# Finding a crystal with a given density of states near the Fermi level among crystals of space group P2_1

This section searches 8 crystals of space group P2_1 for one with a density of states near the Fermi level of 0.24 states/eV per atom, to within 0.02 states/eV per atom. Candidates are calculated one at a time with LDA in SIESTA 5.4.2. All structures entering these calculations had previously been relaxed with PBE. Each candidate's mean atomic mass is known from the outset and is listed below.

```
candidate  mean atomic mass (u)
CoNiSiGe                  54.59
Mn2AlAs                   52.95
CoNiSi2                   43.45
Pt2SiGe                  122.72
Al2CoNi                   42.90
Ni2SiGe                   54.53
Pd2SiGe                   78.39
CoRuSi2                   54.04
```

The choice was guided by a trend seen in earlier results for crystals of space group P2_1, namely that a higher mean atomic mass mostly comes with a lower density of states near the Fermi level.

The first calculation is made for Al2CoNi and gives 0.79 states/eV per atom. With the result too high, Pt2SiGe is chosen next for its higher mean atomic mass of 122.72 u. It gives 0.23 states/eV per atom. The result agrees with the target of 0.24 states/eV per atom within the tolerance, and the search among the crystals ends here.